# Pressure needed for a chosen band gap in Ba4NbInO8 (C2/m)

Target: a band gap of 2.506 eV for Ba4NbInO8 (C2/m), within 0.010 eV. I vary the pressure and calculate with PBE, using CP2K. Structural relaxation was done separately, with r2SCAN. The available settings are 0, 3, 6 and 12 GPa, and nothing in between.

At 0 GPa the result is 2.590 eV. I started at one end of the available settings and the value was too high. Every remaining setting lies on one side. With 6 GPa the value is 2.445 eV. The last two points, joined by a straight line, put the target near 3.5 GPa. Closest available: 3 GPa. It gives 2.513 eV. That meets the target of 2.506 eV, and I end the search.